For SnSeS (P-3m1), the biaxial strain in the (0001) plane giving a band gap of 0.61 eV (within 0.01 eV) is determined by PBE+D3(BJ) calculations in ABINIT 10.8.3. The available settings are limited to 0, +0.5, +1 and +1.5 %.

At 0 %, the first run yields 0.73 eV.
With the value of the first run too high at the extreme setting, the search can proceed in one direction only. It continues with +0.5 %, giving 0.70 eV.
The direction was right, the step too short. A run further on, at +1.5 %, gives 0.61 eV.
The result is within tolerance, which ends the search after three runs.

All runs described above, in the order performed:

```
strain (%)  band gap (eV)
0                    0.73
0.5                  0.70
1.5                  0.61
```